## Finding the biaxial strain in the (001) plane that gives Mg2Cd2Te3Se (Fmm2) a target mean nearest-neighbour distance

The task is to find the biaxial strain in the (001) plane that gives Mg2Cd2Te3Se (Fmm2) a mean nearest-neighbour distance of 2.6535 Å, to within 0.0005 Å. The runs use PET-OMAD-S+D3(BJ) in UPET 0.3.1. Calculations are available only at the following settings: 0, +0.8, +1.6 and +2.4 %.

The first run, at 0 %, gives 2.6430 Å. The value so far is too low. Since stretching a crystal usually moves its atoms apart, the next run moves to +1.6 %, which gives 2.6498 Å. From the last two runs, a linear estimate gives about +2.47 %. The closest available setting, +2.4 %, yields 2.6536 Å. The result is close enough to the target of 2.6535 Å, and the search stops here.